Here the biaxial strain in the (11-20) plane serves as the setting to be tuned. The goal is a net spin moment per atom of 1.600 μB for CrTe (NiAs type), within 0.009 μB, as calculated with PBEsol in GPAW 26.7.0. Runs could be carried out at -2.4, -1.2, 0, +1.2 and +2.4 % and at no other setting.

The initial setting is +2.4 %. It gives 1.796 μB.
The first run was made at an extreme setting. Its result was too high. This left only the settings on one side as candidates. The next choice was 0 %, which gave 1.710 μB.
Drawing a straight line through the last two points places the target near -3.1 %. At -2.4 %, the nearest setting, the result is 1.606 μB.
This value is within the tolerance. The search ends after three runs.